We wanted to find the strain along [010] under uniaxial stress at which Ti2PdIrSi4 (Pm) had a mean nearest-neighbour distance of 2.467 Å, give or take 0.001 Å. For that we ran PBE in VASP 6.6.1. Only the settings -1.5, -0.75, 0, +0.75 and +1.5 % are admissible for the calculations.

To begin with we ran at 0 %, and the result was 2.476 Å.
At this point the value was too high. We knew that stretching a crystal usually moves its atoms apart, so we moved to -1.5 %, which gave 2.467 Å.
The run at -1.5 % gave 2.467 Å, which met the target of 2.467 Å. In all we had made two runs.